# A search among crystals of two elements for a given mean nearest-neighbour distance

The study searches 10 crystals of two elements for one with a mean nearest-neighbour distance of 2.5089 Å, within 0.0300 Å. We compute the mean nearest-neighbour distance for one candidate after another, using LDA in VASP.

The table lists the mean atomic mass of each candidate, which is already known.

```
candidate             mean atomic mass (u)
WC (zinc blende)                     97.93
NbP (I4_1md)                         61.94
NbMo7 (C2/m)                         95.57
In7Pt3 (Im-3m)                      138.90
BN (Fmm2)                            12.41
IrSn2 (fluorite)                    143.21
Al2Ru (antifluorite)                 51.68
MoB (I4_1/amd)                       53.38
TiGe (zinc blende)                   60.25
V3Co (Pm-3n)                         52.94
```

The choice follows a trend in earlier results for crystals of two elements: a higher mean atomic mass usually comes with a larger mean nearest-neighbour distance.

NbMo7 comes first and gives 2.7024 Å.

Too high. The next candidate, NbP, has a lower mean atomic mass (61.94 u) and yields 2.5085 Å.

That matches the target of 2.5089 Å, and the search stops after two runs.